## Finding the biaxial strain in the (001) plane that gives Ti2ZnPd (P4/mmm) a chosen density

Task: find the biaxial strain in the (001) plane that brings the density of Ti2ZnPd (P4/mmm) to 7.02 g/cm³. The result may deviate by 0.01 g/cm³. We compute with PBE in GPAW. The available settings are -1, 0, +1 and +2 %. No others can be used.

First run: at +2 %, the value is 6.99 g/cm³.

The value so far is too low. We know that stretching a crystal usually lowers its density. The next setting is therefore +1 %. It gives 7.02 g/cm³.

The result is close enough to 7.02 g/cm³. No further run is needed.